The aim of this part of the work was to locate the pressure for which the volume per atom of CsCl (rock salt) equals 36.742 Å³ within a tolerance of 0.200 Å³. The calculations were carried out with LAK in VASP. Since runs are possible only at 0, 1, 2, 3 and 4 GPa, the answer is restricted to these values.

The search started from 0 GPa, which gives a value of 42.182 Å³. It is known that pressure lowers the volume per atom. As the current result was too high, this pointed to 1 GPa as the next setting, and the run there gave 40.172 Å³. The straight line defined by the last two results crosses the target at approximately 2.7 GPa, so the next run was made at 3 GPa, the nearest available setting. It yields 37.357 Å³. The last step moved the value in the right direction but not far enough, so we continued to 4 GPa, which gives 36.291 Å³. No available setting reached the target of 36.742 Å³ within the tolerance. Although it lies between the results for the adjacent settings 3 GPa and 4 GPa, both miss it, with 4 GPa coming closest at 36.291 Å³. A straight line between the two results would reach the target at about 3.6 GPa.